The aim is to find the pressure at which the effective hole mass of H4C9N2O (C2/m) reaches 1.67 mₑ, within 0.01 mₑ. This is determined by calculations with vdW-DF3-opt2 in Quantum ESPRESSO. The admissible settings for a run are limited to 0, 1, 2 and 4 GPa.

At 0 GPa, the first run yields 1.81 mₑ.

At the limit of the range the value obtained was higher than required. The search therefore moves inward to 2 GPa, for which the calculation gives 1.66 mₑ.

This result lies within the tolerance, and the search ended.